**Finding the biaxial strain in the (10-10) plane that gives ScInS2 (P6_3/mmc) a chosen in-plane stress**

For ScInS2 (P6_3/mmc), the question is at which biaxial strain in the (10-10) plane the in-plane stress reaches −1.2 GPa, within 0.1 GPa. Calculations with r2SCAN+rVV10+SOC in the unnamed plane-wave code answer it one run at a time. It helps to keep in mind that the calculations cover just -1, -0.5, +0.5 and +1 %, and nothing beyond these settings.

We begin at +0.5 %, which gives 0.6 GPa. With the current result too high, physics offers a clear hint: more stretching needs more tensile stress. Following that hint, the search moves to −1 %, which gives −1.2 GPa. This is close enough to the target of −1.2 GPa, so the search stops after two runs.